The aim was to find the thickness of a film with (110) faces at which the minimum direct gap of CdO (zinc blende) reached 1.76 eV, within 0.03 eV. This was determined by calculations with HSE06 in VASP 6.6.1. Before these calculations, the structures were relaxed with PBEsol. Runs were possible only at the following settings: 3.6, 5.4, 7.2 and 9 Å.

Starting at 3.6 Å, the calculation gave a value of 2.23 eV.

Because the opening run sat at an extreme of the range and its result exceeded the target, the search continued from the one side left open. Setting 5.4 Å was tried next and yielded 1.95 eV.

The change was in the right direction but insufficient, so the setting was moved on to 9 Å, which gave 1.61 eV.

As the target was between the results obtained at 5.4 Å and 9 Å, the setting 7.2 Å was tried next, giving 1.75 eV.

The search was completed at 7.2 Å, where the value of 1.75 eV met the target.

The runs were made in the order shown in the table below.

```
thickness (Å)  minimum direct gap (eV)
3.6                               2.23
5.4                               1.95
9                                 1.61
7.2                               1.75
```